For TiCrN2 (P4/mmm), the biaxial strain in the (110) plane is to be found at which the Fermi velocity equals 3.94 ×10⁵ m/s to within 0.02 ×10⁵ m/s. The question is answered by calculations with LDA, using SIESTA. No settings other than -2.4, -1.2, 0, +1.2 and +2.4 % were considered in the calculations.

At 0 %, the first run yields 4.09 ×10⁵ m/s.

As the value is too high and a single run gives no direction, a further run at -1.2 % is required. It gives 3.99 ×10⁵ m/s.

The last step went the right way but not far enough, so -2.4 %, further on, is taken next. It gives 3.91 ×10⁵ m/s.

Although 3.94 ×10⁵ m/s is bracketed by the results for -2.4 % and -1.2 %, which are neighbouring settings, neither result is close enough to it. No finer setting is available. The best result is 3.91 ×10⁵ m/s, for -2.4 %, and linear interpolation puts the target at about -2.0 %.